This report covers a search for the pressure that gives TiH2 (I4/mmm) a lattice parameter c of 4.0483 Å within 0.0090 Å, based on PET-OMAD-S calculations in UPET 0.3.1. The search is confined to 0, 3, 6, 9 and 12 GPa, since runs are possible at these settings only.

Run 1 at 0 GPa: 4.1363 Å. Status: the value is too high. It is known that pressure usually shortens the lattice parameters. Setting 6 GPa lies on the side this indicates, and its result is 4.0508 Å. This is within tolerance of the target, and the search ends.